The task is to find, among 9 crystals that contain lanthanum, one with a formation energy of -2.96 eV/atom to within 0.06 eV/atom. Candidates are calculated one by one with SevenNet-l3i5 in SevenNet 0.13.0. The known mean atomic masses of the candidates are as follows.

```json
[
  {"candidate": "La2Se2O (Pnma)", "mean atomic mass (u)": 90.4},
  {"candidate": "La3Ti2N3O4 (I-4m2)", "mean atomic mass (u)": 51.5},
  {"candidate": "La2I2NCl (P-4m2)", "mean atomic mass (u)": 96.8},
  {"candidate": "La3Pt2 (R-3)", "mean atomic mass (u)": 161.4},
  {"candidate": "RbLaTa2O7 (P4/mmm)", "mean atomic mass (u)": 63.5},
  {"candidate": "La8SeS7O4 (Pm)", "mean atomic mass (u)": 73.9},
  {"candidate": "Ba2LaTaO6 (R-3)", "mean atomic mass (u)": 69.1},
  {"candidate": "KLaZr2O6 (Fm-3m)", "mean atomic mass (u)": 45.6},
  {"candidate": "LaTiNO2 (I2_12_12_1)", "mean atomic mass (u)": 46.6}
]
```

In earlier results for crystals that contain lanthanum, those with a higher mean atomic mass have mostly shown a higher formation energy. The search makes use of this.

The first calculation, for La2Se2O, yields -2.58 eV/atom.

With the result above the target, La8SeS7O4 follows, having a mean atomic mass of 73.9 u, which is lower. Its result is -2.68 eV/atom.

The value lies above the target, so RbLaTa2O7, whose mean atomic mass of 63.5 u is lower, is calculated next, giving -2.95 eV/atom.

That result is within the tolerance, and this crystal is therefore the one sought.